Calculations with r2SCAN in GPAW are used to establish the pressure that gives Cs2O (R-3m) a band gap of 2.50 eV, to within 0.06 eV. Calculations are available only at the settings 0, 2, 4 and 6 GPa.

Starting at 0 GPa, the calculation yields 1.32 eV. At the outermost setting used in the first run, the value came out too low, which leaves only the settings on one side. Of these, 4 GPa is taken next and gives 2.31 eV. The change was in the right direction but too small. A run further on, at 6 GPa, gives 2.51 eV. With this result inside the tolerance, the search is complete after three runs. The exact target, 2.50 eV, corresponds to about 5.90 GPa when the runs are interpolated.